# Which of the crystals that contain gallium has the wanted minimum direct gap

There are 9 crystals that contain gallium to choose from, and the goal is a minimum direct gap of 0.708 eV within 0.100 eV. Candidates are calculated in turn with r2SCAN in VASP. These runs start from structures that had already been relaxed with PBEsol. The following list gives the mean atomic mass of each candidate, known in advance.

| candidate | mean atomic mass (u) |
|---|---|
| ScGa3O6 (R3) | 35 |
| Ga3SbAsP (Imm2) | 73 |
| ScZnGaO4 (R3m) | 35 |
| ScGaIn2N4 (R-3m) | 50 |
| GaInSbP (P3m1) | 84 |
| Al3GaInP5 (Imm2) | 42 |
| GaCdSe2Br (P2/m) | 84 |
| AlGa4InN6 (P3m1) | 42 |
| AlGa4In2Sb7 (Imm2) | 99 |

For crystals that contain gallium, earlier results link a higher mean atomic mass to a smaller minimum direct gap in most cases. This is used to pick the next candidate.

First up is AlGa4In2Sb7. Its minimum direct gap comes out at 0.436 eV.

To bring the value up, the next candidate has a lower mean atomic mass: GaInSbP (84 u). The result is 0.328 eV.

The value for GaInSbP went away from the target despite its mean atomic mass, so that property alone does not settle it. The search goes on from here. To bring the value up, the next candidate has a lower mean atomic mass: ScGaIn2N4 (50 u). The result is 1.823 eV.

Linearly, the last two results point to a mean atomic mass near 75 u. The next candidate is Ga3SbAsP, whose mean atomic mass of 73 u is nearest, and it gives 0.691 eV.

The value is acceptably close to 0.708 eV, which makes this crystal the answer.